## Finding the pressure that gives BP (zinc blende) a chosen mean nearest-neighbour distance

At which pressure does the mean nearest-neighbour distance of BP (zinc blende) reach 1.9116 Å, within 0.0060 Å? We answer this with PBEsol calculations in Quantum ESPRESSO. We can run the calculation only at 0, 5, 10 and 20 GPa.

A first calculation at 0 GPa returns 1.9563 Å.
The value so far is too high. Since pressure usually brings the atoms closer together, the next run moves to 10 GPa, which gives 1.9218 Å.
The last step goes the right way but not far enough, so we move on to 20 GPa. It gives 1.8933 Å.
The target 1.9116 Å falls between the results for 10 GPa and 20 GPa, which neighbour each other among the settings. Since neither result lies within the tolerance, the search ends with 10 GPa as the closest setting, at 1.9218 Å. A straight line between the two results reaches the target near 13.6 GPa.